The aim was to find the strain along [11-20] under uniaxial stress for which the volume per atom of Zr (hcp) equals 23.55 Å³ within 0.01 Å³. All runs used EAM in LAMMPS. Calculations are available only at the following settings: -1, 0, +1 and +2 %.

The first run, at 0 %, gives 23.40 Å³. It is known that stretching a crystal usually gives it more volume. As the value so far was too low, the search moved to +1 %, where the result was 23.48 Å³. From a linear estimate based on the last two runs, the target should be reached near +1.9 %. The run at +2 %, the nearest available setting, gives 23.55 Å³. With the target of 23.55 Å³ reproduced within the tolerance, the search is complete.